Screening films that contain chlorine by ionisation energy

The question now is which of 9 films that contain chlorine has an ionisation energy of 8.07 eV, to within 0.10 eV. I calculate the ionisation energy with HSEsol in VASP 6.6.1, one candidate at a time. The crystal structures had been relaxed beforehand with a different method, PBEsol.

The table below lists the band gap of every candidate, taken from earlier calculations.

```
candidate         crystal structure                    film  band gap (eV)
Na4H2ICl(11-20)                   –   7 Å, I at the surface            4.3
Ca2ClF3(010)                      –  7 Å, Cl at the surface            7.5
NaCl(110)                 rock salt                  21.8 Å            5.7
CaCl2(110)                 fluorite                   9.4 Å            5.8
Na4H2BrCl(11-20)                  –  7 Å, Br at the surface            4.3
Li3ICl2(100)                 I4/mmm                  11.6 Å            4.2
Na4H2ClF(11-20)                   –   7 Å, F at the surface            3.7
Na2HCl(11-20)                     –  7 Å, Cl at the surface            4.2
LiCl(001)                 rock salt                   7.6 Å            7.0
```

For films that contain chlorine, I know from earlier results that the ionisation energy mostly rises with the band gap. Where I need a higher ionisation energy, I pick a candidate whose band gap is larger.

For NaCl(110), the first candidate, I find 7.26 eV. The value falls short, so I look for a larger band gap and pick LiCl(001), at 7.0 eV. Its result is 8.01 eV. That meets the target 8.07 eV within the tolerance, so the search ends with this crystal.